## Finding the share of Al replaced by Ga at which AlAs (zinc blende) reaches a target longitudinal speed of sound

This section determines which share of Al replaced by Ga brings the longitudinal speed of sound of AlAs (zinc blende) to 4.938 km/s within 0.040 km/s, using PBEsol in GPAW. Calculations are available only at 0, 25, 50, 75 and 100 %.

A first calculation at 50 % yields 5.316 km/s. The result lies above the target. To find out which way to move, a second run is made at 0 %, giving 5.820 km/s. The last step went in the wrong direction, so the next run is made on the other side, at 75 %. It gives 5.112 km/s. From a linear estimate through the last two points, the target lies at about 93 %. The next run therefore uses 100 % and gives 4.933 km/s. At 100 %, the value is 4.933 km/s, within the tolerance of the target. This completes the search after four runs.